# Searching crystals of space group Cmmm that contain boron for a target lattice parameter c

This section searches 11 crystals of space group Cmmm that contain boron for a lattice parameter c of 3.5208 Å, with a tolerance of 0.0300 Å. Each candidate is calculated in turn with SevenNet-l3i5 using SevenNet.

The candidates and their known mean atomic mass are listed in the table below.

| candidate | mean atomic mass (u) |
|---|---|
| Mn2InB2 | 49.26 |
| Sc2InBN4 | 33.95 |
| MnWMoB2 | 71.27 |
| MgMn2B2 | 31.16 |
| AlFe2B2 | 32.06 |
| LuAlB4 | 40.87 |
| LuGaB4 | 47.99 |
| Hf2AlB2 | 81.12 |
| CoWMoB2 | 72.07 |
| AlCu2B2 | 35.14 |
| Cr2AlB2 | 30.52 |

Earlier results for crystals of space group Cmmm that contain boron show that those with a higher mean atomic mass mostly have a larger lattice parameter c. This guides the choice of candidates. First, MnWMoB2 is calculated, giving a lattice parameter c of 3.1676 Å. This result is too low, so the next candidate has a higher mean atomic mass: Hf2AlB2, with 81.12 u. It gives 3.4958 Å. This crystal fulfils the condition, which concludes the search.